## Screening crystals of space group R3m for a specified density of states near the Fermi level

To find a crystal with a density of states near the Fermi level of 0.325 states/eV per atom, within 0.010 states/eV per atom, among 13 crystals of space group R3m, the candidates are calculated successively with r2SCAN in VASP 6.6.1. Relaxation of the crystal structures was carried out in advance with rev-vdW-DF2.

Known values of the mean atomic mass for all candidates are collected in the table below.

| candidate | mean atomic mass (u) |
|---|---|
| Si4GeC3 | 28 |
| CdSnPbTe4 | 136 |
| Ti2Si3Sn2C3 | 45 |
| Zr2Si3GeC4 | 39 |
| HfSi4Ge2C3 | 47 |
| VGaSn2 | 90 |
| GeSn5C4 | 71 |
| Ge2C3 | 36 |
| Si4Ge2SnC3 | 41 |
| TaSi4Ge3C2 | 54 |
| Hf2Si3C5 | 50 |
| SiPbAsP | 85 |
| InBSbP | 70 |

For crystals of space group R3m, earlier results suggest that a higher mean atomic mass usually accompanies a higher density of states near the Fermi level, and the candidates are chosen with this in mind.

1. Si4Ge2SnC3 is calculated first and gives 0.220 states/eV per atom.
2. The result lies below the target. A candidate with a higher mean atomic mass is therefore selected, namely TaSi4Ge3C2, at 54 u, and its calculation yields 0.326 states/eV per atom.

With this value, the crystal meets the target of 0.325 states/eV per atom and the search is complete after two runs.